The task is to identify, from 10 crystals of two elements, a crystal whose volume per atom equals 11.29 Å³ within 0.60 Å³. I proceed candidate by candidate, calculating the volume per atom with r2SCAN+rVV10 in VASP 6.6.1. The following table shows the mean atomic mass for each candidate, known in advance.

```
candidate   structure  mean atomic mass (u)
MnCo3      Cu3Au type                  57.9
SnSe2          I4/mcm                  92.2
Cr2Al          I4/mmm                  43.7
Sb2S3           P-3m1                  67.9
ZrS3           P2_1/m                  46.9
TaN           WC type                  97.5
ZrCu        CsCl type                  77.4
SnSe        NiAs type                  98.8
TiN         rock salt                  30.9
Ge5Sn3          P-43m                  89.9
```

My choice is guided by earlier results for crystals of two elements, in which those with a higher mean atomic mass mostly also show a larger volume per atom. A first calculation, for ZrCu, gives 17.07 Å³. Since the value exceeds the target, the next candidate should have a lower mean atomic mass. I chose MnCo3 (57.9 u) and obtained 11.60 Å³. With this, I have found the crystal sought. The search took two runs.